**Setting the maximum zone-centre phonon frequency without LO shift of TiC (rock salt) by adjustment of pressure**

This memo describes a search for the pressure at which TiC (rock salt) has a maximum zone-centre phonon frequency without LO shift of 580 cm⁻¹, with a tolerance of 2 cm⁻¹. The calculations use LDA in CP2K. Only the following settings can be evaluated: 0, 4, 8 and 12 GPa.

The search begins at 0 GPa, which gives 554 cm⁻¹.

The first run, at the extreme setting, fell short of the target. The search is thus confined to one side, and the next run, at 8 GPa, gives 581 cm⁻¹.

This meets the target: at 8 GPa, the value is 581 cm⁻¹. In total, two runs were required.

For reference, interpolation between the runs gives about 7.70 GPa as the setting for exactly 580 cm⁻¹.